This section looks for the biaxial strain in the (001) plane that brings the minimum direct gap of BaSrTi2O6 (P4/mmm) to 2.371 eV within 0.005 eV. Each run is an r2SCAN calculation in GPAW 26.7.0. Calculations are limited to this set: -0.8, 0, +0.8 and +1.6 %.

The first setting is 0 %, which gives 2.442 eV. That is too high. One run does not tell us which way to go, so we make a second run at -0.8 %, which gives 2.473 eV. A straight line through the last two runs reaches the target at about +1.83 %. The nearest setting available is +1.6 %, which gives 2.373 eV. This value is close enough to the target, and we stop after three runs.